Searching crystals that contain aluminium for a wanted volume per atom

Target: a volume per atom of 9.52 Å³, within 0.50 Å³, among 14 crystals that contain aluminium. Each candidate is calculated separately with SevenNet-l3i5 in SevenNet. Each candidate's mean atomic mass is already available. The list:

\begin{tabular}{lrr}
\hline
candidate & structure & mean atomic mass (u) \\
\hline
SrAl2Si2 & P-3m1 & 39.6 \\
TaAl10W & P312 & 52.9 \\
AlGa3Pb2O8 & P1 & 55.6 \\
Nb2Al3C4 & P6\_3/mmc & 35.0 \\
Mn2AlInCd2Cu2 & P4mm & 75.4 \\
TiAl2PbO6 & P-3m1 & 40.5 \\
GaAlN2 & Cm & 31.2 \\
TiAl3O6 & R3 & 22.5 \\
ScAlO3 & Imma & 24.0 \\
Zn3Al2GaIn3O12 & Cm & 40.8 \\
AlGaInP3 & Imm2 & 50.7 \\
ZrAl4C4 & P-3m1 & 27.5 \\
AlGa3In2N6 & Cm & 45.8 \\
VAl & P4/mmm & 39.0 \\
\hline
\end{tabular}

Earlier results for crystals that contain aluminium show that those with a higher mean atomic mass mostly have a larger volume per atom as well. That guides which candidate to try. Candidate 1 is AlGa3Pb2O8, with a volume per atom of 15.53 Å³. That's too high, so next is a crystal with a lower mean atomic mass: Nb2Al3C4, at 35.0 u. It gives 11.40 Å³. A linear estimate from the two most recent results suggests a mean atomic mass of approximately 25.6 u. The nearest remaining candidate is ScAlO3, with 24.0 u, which yields 9.77 Å³. This crystal fits the target of 9.52 Å³. The search ends here.